## Which of the crystals that contain nitrogen has the wanted effective hole mass

I am looking for a crystal among 10 crystals that contain nitrogen whose effective hole mass is 0.400 mₑ, within 0.020 mₑ. Each candidate is calculated in turn with LDA in CP2K 2026.2. These calculations start from structures relaxed earlier with r2SCAN. Below, the candidates are listed with their band gap, taken from earlier calculations.

```
candidate           band gap (eV)
AlGaB2N4 (Cm)                 4.1
Sc5GaN6 (C2/m)                0.4
Ga5B2N7 (R3m)                 2.5
ScAl4Ga3N8 (Cm)               3.1
ZrZn4SiGeSnN8 (P1)            1.9
Al2GaN3 (C222)                3.3
Sc3Al3In2N8 (Cm)              1.8
Al5InN6 (P3m1)                1.5
Al3Ga3In2N8 (Pm)              1.1
ScGaIn2N4 (Pm)                1.0
```

For crystals that contain nitrogen, those whose band gap is larger have mostly had an effective hole mass that is larger as well, according to earlier results. That guides which candidate comes next.

1. The first candidate is Al5InN6, and its effective hole mass comes out as 0.782 mₑ.
2. The result is above the target. I turn to a crystal with a smaller band gap, Sc5GaN6 (0.4 eV), which gives 0.396 mₑ.

The search is complete after two runs, since this crystal is the one that was looked for.